Calculations with PBEsol, performed in the unnamed code, are used to find the strain along [0001] under uniaxial stress that brings the birefringence of Si7SnC8 (P3m1) to 0.0760 within 0.0020. The set of settings for which runs are possible is limited to -3, -2, -1 and 0 %.

The search is started at 0 %, which yields 0.0916.

A value that was too high was obtained at the extreme setting used first, so that only one side of the range was left to be searched. The calculation with -2 % gave 0.0592.

A linear estimate from the last two runs places the target at about -1.0 %. The calculation is therefore performed at -1 %, the closest available setting, and yields 0.0752.

The target value, 0.0760, is thus reached within the tolerance, and the search was stopped.

All runs described above are listed in the following table in the order in which they were performed.

```
strain (%)	birefringence, extraordinary less ordinary index
0	0.0916
-2	0.0592
-1	0.0752
```